### Selection of a crystal with a chosen shear modulus from crystals of space group Imm2

Candidates from a set of 12 crystals of space group Imm2 are calculated in turn, with MACE-MPA-0 in MACE 0.3.16, until one has a shear modulus within 2.00 GPa of 20.00 GPa.

The table lists the volume per atom of each candidate, taken from earlier calculations.

```
candidate     volume per atom (Å³)
Al3As2P                       22.4
Mg2ZnHgO4                     11.9
CoNiPdSi6                     14.1
AlGaTlP3                      22.9
CoNi2SiGe5                    15.3
MgZn2CdGe2O8                  11.6
Si5Sn                         22.8
GaIn2Sb2P                     30.5
Ta2AlRhO8                     11.1
Fe2CoNi2                      11.3
TaNbAsP                       16.5
YTiFe2Co2                     14.4
```

Earlier results for crystals of space group Imm2 show that those with a larger volume per atom mostly have a lower shear modulus. This guides the choice.

The search starts with Fe2CoNi2, which gives 75.73 GPa. Since the value is too high, the search moves to a larger volume per atom. AlGaTlP3, with 22.9 Å³, gives 32.86 GPa. This is too high, so a crystal with a larger volume per atom is next: GaIn2Sb2P, with 30.5 Å³. It gives 21.37 GPa. This is the crystal sought. The search ends after three runs.